The search concerns which of 13 crystals that contain carbon has an elastic constant C44 of 227.51 GPa to within 6.00 GPa. Candidates are evaluated one by one using HSE06 in the unnamed code. Below, the candidates are given with the volume per atom known from earlier calculations.

| candidate | structure | volume per atom (Å³) |
|---|---|---|
| YScCO | P6_3mc | 15.30 |
| YGaCO | P6_3mc | 13.60 |
| VMoSi2C4 | P3m1 | 10.98 |
| Ti2VC3 | P-3m1 | 9.49 |
| Lu2C | R-3m | 20.99 |
| HfTi3CN3 | Pm-3m | 10.11 |
| V6CN2 | P-31m | 10.24 |
| Mg2Sc6C | Fm-3m | 21.90 |
| Ta2NbSiC4 | P3m1 | 13.03 |
| Ti7TaC4 | R3m | 13.26 |
| Zr2VC3 | P-3m1 | 11.41 |
| ZrC | rock salt | 12.90 |
| Nb6CN2 | P-31m | 13.41 |

In previous results for crystals that contain carbon, the volume per atom and the elastic constant C44 tend to move in opposite directions, so a larger volume per atom is taken to indicate a lower elastic constant C44 when candidates are selected.

VMoSi2C4 is calculated first and gives 44.00 GPa. The value falls short of the target, so a candidate with a smaller volume per atom is chosen. For Ti2VC3 (9.49 Å³), 228.00 GPa is obtained. The target of 227.51 GPa is thus met by this crystal, and no further candidates were examined.